Which of 11 crystals of space group P4/mmm that contain oxygen has a density of 4.59 g/cm³, within 0.10 g/cm³? The density is calculated with PBEsol+U in VASP, one candidate at a time. Known mean atomic masses of the candidates:

| candidate | mean atomic mass (u) |
|---|---|
| TeSeO2 | 59.64 |
| TiAlBi2O6 | 58.88 |
| Ca2TiSnO6 | 34.27 |
| LuYAl2O6 | 41.38 |
| WSeO2 | 73.70 |
| BaSrTi2O6 | 41.67 |
| ScAlBi2O6 | 58.59 |
| Li2TiMoO6 | 25.37 |
| Sr2ZrTiO6 | 41.03 |
| SrTi3O6 | 32.72 |
| TiAg2MoO6 | 45.56 |

For crystals of space group P4/mmm that contain oxygen, earlier results indicate that a higher mean atomic mass mostly goes with a higher density. The search uses this relation.

1. The search begins with TiAlBi2O6, and the result is 8.53 g/cm³.
2. The last value is too high. Choosing a lower mean atomic mass leads to Li2TiMoO6, with a mean atomic mass of 25.37 u, which gives 3.70 g/cm³.
3. From a linear estimate, the target corresponds to a mean atomic mass of roughly 31.54 u. We therefore calculate SrTi3O6, whose mean atomic mass of 32.72 u is nearest to this, and obtain 4.62 g/cm³.

The search ends here after three runs: this crystal meets the target.